From a set of 9 crystals that contain boron, a crystal with a mean nearest-neighbour distance of 1.62 Å, allowing a deviation of 0.02 Å, is to be found. Each candidate is calculated individually in Quantum ESPRESSO at the PBE+D3(BJ) level. Known values of the mean atomic mass for the candidates are collected in the table below.

```
candidate    structure  mean atomic mass (u)
AlB2PN2             Cm                 17.93
B2SbN             Cmm2                 39.35
Al3B3SbP2N3      P-62m                 28.26
AlB5Sb3N3           C2                 40.69
B4AsN3           P-6m2                 20.02
InBAsN           P-6m2                 53.64
B4PN3            P-6m2                 14.53
AlBAs2           P-3m1                 46.91
InBSbN           P-6m2                 65.35
```

In earlier results for crystals that contain boron, the mean nearest-neighbour distance is mostly larger when the mean atomic mass is higher. The selection of candidates is based on this.

The search starts with AlB2PN2, which gives 1.59 Å.

The last result falls short of the target. A candidate with a higher mean atomic mass is therefore calculated: B4AsN3 (20.02 u), which yields 1.62 Å.

With this result inside the tolerance, the crystal is identified as the one sought, after two runs.